Search over strain along [0001] under uniaxial stress for Na2MgSn (P6_3/mmc): the volume per atom should come to 27.892 Å³ within 0.040 Å³. Calculations: WC, SIESTA. The available settings are -1, 0, +1 and +2 %, and no runs can be made at other values.

First run at 0 %: 27.651 Å³.

So far the result is too low. Because stretching a crystal usually gives it more volume, the search moves to +1 %. The result there is 27.887 Å³.

This is within the tolerance, so the search ends.